## Determination of the pressure that yields a prescribed mean nearest-neighbour distance in KBe2BO3F2 (R32)

Calculations with PET-OMat-S in UPET 0.3.1 are used to find the pressure for which KBe2BO3F2 (R32) attains a mean nearest-neighbour distance of 1.567 Å, to within 0.002 Å. The settings considered here are restricted to 0, 10, 15 and 20 GPa.

The first run, at 0 GPa, yields 1.614 Å. It is known that pressure usually brings the atoms closer together. With the current value too high, the calculation was therefore repeated at 10 GPa, which yielded 1.568 Å. The target is thus reached within the tolerance, and the search was completed after two runs.